A computational search of crystals of space group Amm2 that contain oxygen for a specified volume per atom

This search targets a volume per atom of 13.1 Å³, within 0.1 Å³, among 13 crystals of space group Amm2 that contain oxygen. Each candidate is calculated separately with PBE+U in VASP.

For all candidates, the mean atomic mass is available beforehand:

```
candidate,mean atomic mass (u)
Na2Co2C3O9,21.49
Mn4NiO5,35.84
Ca3LaCr2O8,35.08
Ba3LaCr2O8,55.92
NaV6O15F,25.55
V4Cr2O9F3,28.26
Ba3LaMn2O8,56.34
KV6O15F,26.25
EuTa2Nb4O16,49.63
Sr2LaNi4O8,45.13
Sr3LaCr2O8,45.27
SrNi2PbO6,50.82
SrV2PbO6,49.27
```

Earlier results for crystals of space group Amm2 that contain oxygen show that a higher mean atomic mass mostly goes with a larger volume per atom, which guides the choice of candidates. First, SrNi2PbO6 is calculated, yielding 11.8 Å³. The value is too low. Next comes Ba3LaMn2O8, with a higher mean atomic mass of 56.34 u, giving 14.9 Å³. Linear estimation gives a mean atomic mass of about 53.13 u for the target. Among the candidates left, Ba3LaCr2O8 lies nearest at 55.92 u, and its result is 14.8 Å³. No remaining candidate has a mean atomic mass in the expected range of 50.82 u to 55.92 u, a range that follows from the results and the search rule together. The search therefore stops after three runs. The closest result is 11.8 Å³, for SrNi2PbO6.